For BaSrHfTiO6 (Pmmm), the strain along [001] under uniaxial stress giving a minimum direct gap of 4.63 eV within 0.01 eV is sought by calculation (PBE0+D3(BJ), the unnamed code). Geometries come from an earlier relaxation with PBEsol. Available settings for the runs: -3, -2, -1 and 0 %. No other values can be run.

Initial setting 0 %. Result: 4.82 eV. The starting setting was the end of the available range, and its value was too high. The search can move in one direction only. Next: −2 %, giving 4.71 eV. A straight line through the last two runs reaches the target at about −3.5 %. Nearest available setting −3 %: 4.63 eV. The target was 4.63 eV, and this result is within tolerance. Done.